# Adjusting strain along [11-20] under uniaxial stress to obtain a given maximum zone-centre phonon frequency without LO shift for Si3N4 (P6_3/m)

At which strain along [11-20] under uniaxial stress does the maximum zone-centre phonon frequency without LO shift of Si3N4 (P6_3/m) reach 1047.1 cm⁻¹, within 0.5 cm⁻¹? Calculations with PBEsol in the unnamed code are used to answer this. Calculations are available at -2.25, -1.5, -0.75 and 0 % and at no other settings.

Starting at 0 % gives a value of 1040.3 cm⁻¹. The first run was placed at one end of the range of settings, and its result came out too low. Only settings on one side are left to try, so the search moves to -0.75 %, which gives 1043.9 cm⁻¹.

Drawing a straight line through the two latest points, one expects the target at roughly -1.42 %. At -1.5 %, the nearest setting available, the calculation gives 1047.3 cm⁻¹. Here the result agrees with the target of 1047.1 cm⁻¹ to within the tolerance, and the search closes after three runs.